At which biaxial strain in the (0001) plane does the mean nearest-neighbour distance of Zn2Cd3HgSe6 (P3m1) reach 2.596 Å, within 0.001 Å? To answer this, we ran PBE calculations in GPAW. Keep in mind that results exist only at -0.75, 0, +0.75 and +1.5 %.

The first run, at 0 %, gives 2.585 Å. So far the result is too low. We know that stretching a crystal usually moves its atoms apart, so the search moves to +0.75 %. That run gives 2.591 Å. Going by a straight line through the last two runs, the target should be at about +1.37 %. Running at the nearest setting, +1.5 %, gives 2.597 Å. This is close enough to the target of 2.596 Å, and the search ends after three runs.